This search concerns GeC (zinc blende): which biaxial strain in the (001) plane brings its birefringence to -0.03, within 0.01? Each run is a calculation with PBEsol in VASP. The available settings are limited to 0, +1, +2 and +3 %, and no runs can be made at other values.

The initial run at +3 % gives a value of -0.08. Since the first run was made at an extreme setting and returned a value that was too low, the search can continue in one direction only. The next run used +2 % and gave -0.05.

A straight line through the last two runs reaches the target at about +1.3 %. The nearest setting available is +1 %, which gives -0.03. This agrees with the target of -0.03 within the tolerance. The search stops.